Finding the share of N replaced by P that gives TaNb3N4 (Pmm2) a desired density

Here the question is at which share of N replaced by P the density of TaNb3N4 (Pmm2) comes to 8.60 g/cm³ (within 0.10 g/cm³). Calculations with PBEsol in Quantum ESPRESSO 7.5 provide the answer. Runs are available at 0, 25, 50, 75 and 100 % and at no other settings.

Our first calculation was done at 100 %. It yields 7.80 g/cm³. Because the first run was already at a limit of the range and came out too low, the remaining choices all fall on one side. 50 % was next in line and produced 8.63 g/cm³. This is close enough to 8.60 g/cm³ to satisfy the tolerance, and the search stops at this point.